At which biaxial strain in the (10-10) plane would the band gap of CsAu3O2 (P-3m1) come to 1.98 eV, within 0.01 eV? We answered this with TPSS runs in Quantum ESPRESSO. All structures had first been relaxed with PBE. Only the settings -2.25, -1.5, -0.75 and 0 % were accessible to the calculations.

We started at 0 %, which gave 2.08 eV. Because the first run, at an extreme setting, already gave a value that was too high, the search could only move in one direction. -1.5 % came next and gave 1.98 eV. This met the target of 1.98 eV within the tolerance after two runs in total.